I sought, among 12 sheets that contain selenium, a crystal with an electron affinity of 4.0 eV within 0.1 eV. The electron affinity was computed with LDA in PySCF, one candidate at a time. Before these calculations, I relaxed the structures with a different method, PBE+D3(BJ).

The following table summarises the band gap of each candidate, taken from calculations carried out earlier.

```
candidate,form,band gap (eV)
ZrSe2,2 layers,0.168
MoSe2,"parallel, Se over Se",1.390
ZnPbSe2,single layer,1.305
BiSbTe2Se,2 layers,0.425
Cu2WSe2S2,single layer,1.619
SnSe2,4 layers,0.410
GeSn3Se8,single layer,0.346
PtSe2,2 layers,0.213
WSe2,5 layers,0.955
Bi2Te2Se,"parallel, Te over Bi",0.598
PtSnSe4,2 layers,0.573
Bi2Sb2Te5Se,3 layers,0.302
```

To choose among the candidates, I rely on a trend seen in earlier results for sheets that contain selenium: where the band gap is larger, the electron affinity is mostly smaller.

The first candidate is ZrSe2, with an electron affinity of 5.5 eV. This is too high, so I turned to a crystal with a larger band gap: ZnPbSe2, whose band gap is 1.305 eV. It gives 4.8 eV. Too high. The next choice is therefore Cu2WSe2S2, with a larger band gap of 1.619 eV. Its result is 4.0 eV. With this, I have found the crystal sought. The search took three runs.